We want a crystal with a density of states near the Fermi level of 0.51 states/eV per atom, to within 0.01 states/eV per atom, from a list of 8 crystals of space group P6_3/mmc that contain nickel. The calculations, with HSE06 in the unnamed plane-wave code, go one candidate at a time.

For each of the candidates, the volume per atom is known from previous calculations:

```
candidate  volume per atom (Å³)
ZrInNi2                    15.9
ZrAlNi2                    14.4
Ni3Sn                      12.5
Ni3Si                      10.4
ZrNi2Sb                    15.6
ZrNi2Sn                    15.7
Ni3Sb                      12.5
Ni3Ge                      11.0
```

Previous results for crystals of space group P6_3/mmc that contain nickel point to a pattern. Those with a larger volume per atom tend to have a higher density of states near the Fermi level, and this pattern steers the search.

1. The calculation for ZrNi2Sb, the first candidate, gives 0.48 states/eV per atom.
2. The last result lies below the target, which calls for a larger volume per atom. The candidate ZrInNi2, at 15.9 Å³, yields 0.50 states/eV per atom.

This result is within the tolerance, and so this crystal is the answer to the search.